Here we search for the strain along [1-100] under uniaxial stress that gives Mn2SeS (P-6m2) a mean nearest-neighbour distance of 2.494 Å, within 0.001 Å, using PBEsol in VASP 6.6.1. Only the settings -2, -1, 0, +1 and +2 % are available for runs.

The search begins at 0 %, which gives 2.487 Å.

So far the result is too low. We know that stretching a crystal usually moves its atoms apart, so we move to +1 % and get 2.491 Å.

A linear estimate from the last two runs points to about +1.8 %, so we run at +2 %, the closest setting, and get 2.494 Å.

This is within the tolerance, so the search stops here.